For 14 crystals of space group P3m1, the elastic constant C13 is calculated with SevenNet-l3i5 in SevenNet, candidate by candidate, until one reaches 40 GPa within 4 GPa. Values of the volume per atom, known from earlier calculations, are available for every candidate:

\begin{tabular}{lr}
\hline
candidate & volume per atom (Å³) \\
\hline
Mg2HgTe2Se & 32.81 \\
MnCd4S5 & 25.41 \\
AlCu2Ag & 14.09 \\
AlGaInSb3 & 32.27 \\
Zn3TeSeS & 24.45 \\
NbMoSi3C5 & 11.61 \\
Co2NiRh & 11.92 \\
In2TlP3 & 26.90 \\
LuScBi2O6 & 13.92 \\
Zn4TeSe3 & 25.20 \\
MgZn2S3 & 21.16 \\
EuSiN2 & 14.05 \\
HgPbTe2 & 42.41 \\
Ti3V3Al2C4 & 11.89 \\
\hline
\end{tabular}

The choice of candidate follows a trend from earlier results for crystals of space group P3m1: where the volume per atom is larger, the elastic constant C13 is mostly lower. The first run, for AlGaInSb3, yields an elastic constant C13 of 21 GPa. To raise the result, the search moves to a smaller volume per atom, choosing In2TlP3 (26.90 Å³). Its result is 25 GPa. The result lies below the target. Next is Zn3TeSeS, whose volume per atom of 24.45 Å³ is smaller, and the calculation gives 35 GPa. With the value too low, MgZn2S3 follows, with a smaller volume per atom of 21.16 Å³. It yields 41 GPa. The value meets the target 40 GPa within the tolerance, so this crystal is the result of the search.